We have 12 crystals that contain manganese and want one with an elastic constant C13 of 61.1 GPa, give or take 5.0 GPa. The elastic constant C13 is obtained from PET-OMat-S calculations in UPET, for one candidate after another. The volume per atom of each candidate is known from earlier calculations and is listed below.

```
candidate    structure  volume per atom (Å³)
TiVMnCu           P4mm                 13.11
MnCd2           P4/mmm                 22.38
ScMn6Si3Sn3      P-6m2                 15.24
EuMnSb2         I4/mmm                 26.48
Mn3CdTe4         P-3m1                 24.83
Nb5Mn5Si6         P31m                 14.49
Li2V3MnO8          R3m                 10.83
MnFe3Pt4        I4/mmm                 14.21
MnCrIr6Si8          R3                 13.58
Sc2Mn2N3Cl3      P-6m2                 16.28
Nb3Mn3Al2          R3m                 14.81
SrMnPb2         I4/mmm                 30.91
```

For crystals that contain manganese, previous results suggest that the elastic constant C13 is mostly lower where the volume per atom is larger. The choice is guided by this.

We calculate EuMnSb2 first and obtain 0.1 GPa.

To bring the value up, we pick Sc2Mn2N3Cl3, whose volume per atom of 16.28 Å³ is smaller. This yields 18.6 GPa.

That is too low, so next we take a crystal with a smaller volume per atom: Li2V3MnO8, whose volume per atom is 10.83 Å³. It gives 62.2 GPa.

This is the crystal we were looking for, and the search ends here.